Problem: find the biaxial strain in the (010) plane at which the volume per atom of ZrTiPb2O6 (Pmm2) reaches 13.85 Å³ within 0.01 Å³. The volume per atom is calculated with PBEsol in VASP. The set of permitted settings is restricted to 0, +0.5, +1 and +1.5 %.

Starting at +0.5 %, the result is 13.67 Å³.

The current result is too low, and stretching a crystal usually gives it more volume. The search therefore moves to +1 %. Result: 13.76 Å³.

A straight line through the last two runs reaches the target at about +1.50 %. The nearest available setting is +1.5 %, which gives 13.85 Å³.

The result lies within the tolerance, so the search ends here.